Finding the share of Ni replaced by Co that gives Fe2Ni3Ru (P4/mmm) a chosen lattice parameter c

For Fe2Ni3Ru (P4/mmm), which share of Ni replaced by Co gives a lattice parameter c of 10.37 Å, within 0.05 Å? We answer this with calculations in UPET 0.3.1, using PET-OMat-S. A run may be requested at 0, 16.7, 66.7, 83.3 and 100 %, but not at any other setting.

A first calculation at 100 % yields 9.19 Å. With the first run already at an end of the range and its value too low, there was just one direction left to go. Moving that way to 83.3 % gave 10.28 Å. The direction was right, but the step fell short, so we continue to 16.7 %. The result is 10.80 Å. The last two points, joined by a straight line, reach the target at about 72 %. The closest available setting, 66.7 %, gives 10.40 Å. The value lies inside the tolerance, so the search finishes with four runs.

The table below lists every run described above, in the order in which it was carried out.

```
share replaced (%)	c (Å)
100	9.19
83.3	10.28
16.7	10.80
66.7	10.40
```